Finding a crystal with a wanted effective hole mass among crystals that contain gallium

The question was which of 11 crystals that contain gallium has an effective hole mass of 1.1 mₑ, within 0.1 mₑ. The effective hole mass had to be calculated with PBEsol in VASP for one candidate at a time.

As a starting point, here are the minimum direct gaps of the candidates from earlier calculations.

```
candidate   structure  minimum direct gap (eV)
VGaO4            C2/m                      2.3
YGa3In2N6        P3m1                      0.6
YAlGa2N4          R3m                      1.4
Al3Ga2As4P      I-4m2                      1.1
Y2Ga3N5          R-3m                      1.7
Al2GaP2N           Cm                      0.4
Sc2AlGaO6       P-6m2                      3.3
Al3Ga3InP7         Cm                      1.5
NaLiGa2Se4     C222_1                      1.9
LuGaO3             Cm                      2.7
GaCu2BiO4       P-3m1                      1.2
```

To choose the next candidate, I relied on earlier results for crystals that contain gallium: those with a larger minimum direct gap mostly show a larger effective hole mass.

I began with Y2Ga3N5, whose effective hole mass came out as 0.6 mₑ. That is too low, so I took a crystal with a larger minimum direct gap next: LuGaO3, with a minimum direct gap of 2.7 eV. It gave 1.1 mₑ. This crystal is therefore the one sought, found after two runs.